You wanted to know what pressure brings the density of BN (Fmm2) to 2.346 g/cm³, give or take 0.010 g/cm³. I ran rev-vdW-DF2 calculations in Quantum ESPRESSO 7.5 to find out. The set-up only allows runs at 0, 1, 2 and 4 GPa, so I can't check any intermediate values.

Starting at 0 GPa, I obtained 2.286 g/cm³. So far the value had come out too low. As pressure raises the density, the sensible next step was 2 GPa, and that run gave 2.400 g/cm³. A linear estimate from the last two points puts the target at roughly 1.1 GPa, so the next run was at 1 GPa, the closest available setting, giving 2.349 g/cm³. So 1 GPa does the job, giving 2.349 g/cm³ against the target of 2.346 g/cm³, and it took three runs.